We look for the share of Nb replaced by Ta at which the Poisson's ratio of Nb4As3P (C2) reaches 0.2507, within 0.0005, using PET-MAD-S 1.6 in UPET. Runs can only be done at 0, 25, 50, 75 and 100 %.

A first run at 50 % returns 0.2559. This lies above the target. A second run at 25 % sets the direction and gives 0.2593. Since the value moved away, we try 75 % instead, which yields 0.2506. That is close enough to the target of 0.2507, and the search stops here. An interpolation between runs gives about 74.5 % for exactly 0.2507.

The following table gives each run in turn, from first to last.

| share replaced (%) | Poisson's ratio |
|---|---|
| 50 | 0.2559 |
| 25 | 0.2593 |
| 75 | 0.2506 |